To find the biaxial strain in the (001) plane that gives AlGa2InO6 (Cm) a band gap of 4.12 eV (within 0.01 eV), we ran a series of HSE06@PBE calculations in GPAW. Keep in mind that the geometries come from an earlier relaxation with PBEsol. For this question, the choice is limited to -1.6, -0.8, 0, +0.8 and +1.6 %, since those are the only settings at which runs are possible.

We start at 0 %. This gives 4.08 eV.

Too low. One run is not enough to know which way to go, so the next run is at +1.6 %. It gives 3.87 eV.

Wrong direction. The next run is on the other side, at -1.6 %, and yields 4.15 eV.

Between -1.6 % and 0 % the value crosses the target, so we run at -0.8 % and get 4.12 eV.

That result is close enough to the target, and the search ends.